The aim here is to find the strain along a shortest lattice vector under uniaxial stress at which the electron affinity of Sb2Te3 (single layer) reaches 4.28 eV, within 0.01 eV. Calculations with HSE06@PBE in GPAW 26.7.0 provide the answer. The geometry of each crystal came from an earlier relaxation with PBE, a method other than the one used for the values here. Because runs can only be performed at -1.6, -0.8, 0, +0.8 and +1.6 %, the question comes down to choosing among these settings.

The first run, at 0 %, gives 4.16 eV. The result lies below the target. To find out which way to go, a second run is made at -1.6 %, and it gives 4.08 eV. On a linear estimate, the target lies at about +2.40 %. The nearest setting that can be used is +1.6 %, and it gives 4.28 eV. That falls inside the tolerance, which brings the search to a close.